In this exercise we ask at which thickness of a film with (11-20) faces the mean nearest-neighbour distance of Zn2Cd2SeS3 (R3m) reaches 2.396 Å, within 0.002 Å. We answer it with SevenNet-0 calculations in SevenNet 0.13.0. Only the settings 4, 6, 8 and 10 Å are open to us, so we work with these.

Our first try is at 10 Å, and it comes out at 2.413 Å. We began at one end of the range and got a value above the target. The search can only continue in one direction now. Trying 6 Å gives 2.396 Å. This meets the target of 2.396 Å within the tolerance, which took two runs in all.